At which strain along [110] under uniaxial stress does the volume per atom of In3CuAs2Se2 (P-4m2) come to 26.153 Å³, to within 0.020 Å³? Calculations with PBEsol in Quantum ESPRESSO are used to find out. Only the settings -3, -1.5, 0, +1.5 and +3 % can be run.

At 0 %, the calculated value is 26.095 Å³. The last value is too low. Because stretching a crystal usually gives it more volume, the search moves to +3 %. The result there is 26.281 Å³.

A straight line through the last two points meets the target at about +0.9 %, so the next run is at +1.5 %, the nearest available setting. It gives 26.166 Å³. The result is within the tolerance, so no further runs are needed. Total: three runs.